For Fe2NiPt (P2/m), the strain along [010] under uniaxial stress was sought at which the calculated volume per atom equals 12.887 Å³ within 0.010 Å³. All runs used PBE in VASP. At -1.5, 0, +1.5 and +3 %, and at no other setting, runs could be performed.

Starting at 0 %, the calculation yields 12.764 Å³.

It is known that stretching a crystal usually gives it more volume. With the current value too low, +1.5 % is chosen next and yields 12.828 Å³.

The linear estimate based on the last two runs is about +2.9 %. Running at the nearest available setting, +3 %, yields 12.883 Å³.

Since this is within the tolerance, no further runs are needed, and the search is complete after three runs.